Calculations with PET-OMAD-S in UPET are used to find the pressure at which the elastic constant C11 of CuI (zinc blende) is 62.23 GPa, within 0.40 GPa. Within the present scheme, calculations are possible exclusively at 0, 0.5, 1 and 2 GPa.

The search begins at 0 GPa, where the value is 60.06 GPa. The search began at an extreme of the available settings. The value obtained there was too low, which leaves only settings on one side. Of these, 0.5 GPa is taken next and gives 62.32 GPa. With 62.32 GPa at 0.5 GPa, the target of 62.23 GPa is met, after two runs. If the runs are interpolated, exactly 62.23 GPa is reached at roughly 0.480 GPa.